Finding the thickness of a film with (11-20) faces that gives Al3Ni (R-3m) a chosen work function

At which thickness of a film with (11-20) faces does the work function of Al3Ni (R-3m) come to 4.33 eV, within 0.01 eV? The following runs with PBEsol in VASP 6.6.1 settle this. Only the settings 4.2, 5.7, 7.1 and 8.5 Å can be used for runs.

The search begins with a run at 7.1 Å, which gives 4.28 eV. This is below the target, and one run does not show which way to go, so a second run is made at 4.2 Å. It gives 4.44 eV.

The target lies between the results at 4.2 Å and 7.1 Å, so the next run is at 5.7 Å, between the two. It gives 4.32 eV. That is close enough to 4.33 eV to fall within the tolerance, and the search stops after three runs.

Here is the full list of runs, kept in the same order as they were made.

| thickness (Å) | work function (eV) |
|---|---|
| 7.1 | 4.28 |
| 4.2 | 4.44 |
| 5.7 | 4.32 |